# Searching crystals that contain lanthanum for a given minimum direct gap

The task is to find, among 11 crystals that contain lanthanum, one with a minimum direct gap of 3.60 eV ± 0.06 eV. The candidates are calculated one after another with revPBE in SIESTA.

The formation energy of each candidate is known from earlier calculations and is listed below.

| candidate | structure | formation energy (eV/atom) |
|---|---|---|
| LaScO3 | cubic perovskite | −3.295 |
| LaCuPCl | R3m | −0.935 |
| LaTaSi2O8 | I-4m2 | −2.786 |
| LaTaGe2O8 | I-4m2 | −2.197 |
| LaTi2TaO8 | I-4m2 | −2.994 |
| La2BeSnO6 | R-3 | −2.569 |
| La2HgSnO6 | R-3 | −2.272 |
| LaCuAsCl | R3m | −0.865 |
| CaLa2SnO6 | R-3 | −2.794 |
| La2YAlO6 | Amm2 | −3.222 |
| La2YScO6 | Amm2 | −3.399 |

For crystals that contain lanthanum, earlier results suggest that a higher formation energy usually comes with a smaller minimum direct gap, so the choice follows that trend. The first candidate is LaTaSi2O8. Its minimum direct gap comes out as 3.04 eV. Since the value falls short of the target, we turn to a crystal with a lower formation energy, LaScO3 (−3.295 eV/atom). Its result is 2.88 eV. Against the rule of thumb, LaScO3 lies further from the target than the previous candidate. Factors other than the formation energy also play a part. The search continues. A candidate with a lower formation energy should bring the value up. The next one is La2YScO6, whose formation energy is −3.399 eV/atom, and it gives 3.59 eV. The search ends here after three runs: this crystal meets the target.